The question is at which pressure the mean nearest-neighbour distance of HfSi5SnC5 (P3m1) comes to 1.951 Å to within 0.002 Å. It is answered by calculations with PBEsol in VASP. The protocol allows calculations at 0, 5, 10 and 15 GPa and at no intermediate or further settings.

At 0 GPa the first result is 1.966 Å. The current result is too high. It is known that pressure usually brings the atoms closer together, so the search moves to 5 GPa, where the value is 1.950 Å. The value is within the tolerance, which ends the search after two runs. Exactly 1.951 Å would, by interpolation, correspond to about 4.69 GPa.